At what strain along [0001] under uniaxial stress does Co (hcp) have a density of 9.49 g/cm³, to within 0.01 g/cm³? I find out with calculations in Quantum ESPRESSO, using PBEsol. I can only run calculations at the following settings: -1, 0, +1 and +2 %.

I start at 0 % and obtain 9.43 g/cm³.

So far the result is too low. It is known that stretching a crystal usually lowers its density. This points me to -1 %, and that run gives 9.49 g/cm³.

This is within the tolerance, so I stop here.